Using MACE-MPA-0 in MACE 0.3.16, we searched for the biaxial strain in the (001) plane at which the density of NiAuSn8 (C222) equalled 8.04 g/cm³ within 0.02 g/cm³. The available settings were 0, +1, +2 and +3 %, and no calculations were made between or beyond them.

Starting at 0 %, we found 8.10 g/cm³. At this stage the value was too high. It is known that stretching a crystal usually lowers its density. The search therefore continued with +1 %, and the result was 8.01 g/cm³. Between 0 % and +1 % there were no further settings to try. The target, 8.04 g/cm³, lay between their results, and both missed it by more than the tolerance. The closest result was 8.01 g/cm³, from +1 %. A linear interpolation reached the target at about +0.7 %.